### Search for a target mean nearest-neighbour distance among crystals of space group Pm

Calculations with PET-OMat-S+D3(BJ) in UPET, carried out for one candidate at a time, are used to find which of 9 crystals of space group Pm has a mean nearest-neighbour distance of 2.97 Å within 0.03 Å. The table below lists the candidates together with their known mean atomic mass.

```
candidate	mean atomic mass (u)
InSb3Te5Se	119.71
Zn3HgSeS3	71.49
GeSn2C3N8	32.72
Si3Ge2SnN8	32.88
AlGaTeSe	75.82
Y3Al3In2N8	43.09
Al2InBP4	37.94
Al2InBAs4	59.91
Al2InBSb4	83.33
```

In earlier work on crystals of space group Pm, crystals with a higher mean atomic mass were mostly found to have a larger mean nearest-neighbour distance. The search uses this tendency to select candidates.

For the first candidate, Al2InBP4, the calculation gives 2.19 Å. A result below the target calls for a crystal with a higher mean atomic mass. The next candidate, Al2InBSb4 (83.33 u), gives 2.50 Å. As the result falls short of the target, the next candidate has a higher mean atomic mass. This is InSb3Te5Se, at 119.71 u, which gives 2.97 Å. The result matches the target of 2.97 Å within the tolerance, so this is the crystal that was looked for.